This study identifies, by calculation, the biaxial strain in the (11-20) plane required for the minimum direct gap of SiC (P6_3mc) to equal 3.231 eV within 0.008 eV. All runs use PBE+rVV10L as implemented in VASP 6.6.1. All structures had been optimised with PBEsol before the present calculations. The settings considered here are limited to -1.6, -0.8, 0, +0.8 and +1.6 %.

Starting at 0 %, we obtain 3.304 eV.

As the result lies above the target and the direction of change is not yet known, a second calculation is carried out at +0.8 %. It gives 3.230 eV.

Agreement with 3.231 eV is thus achieved within the tolerance, concluding the search after two runs.

Interpolation indicates that exactly 3.231 eV corresponds to roughly +0.789 %.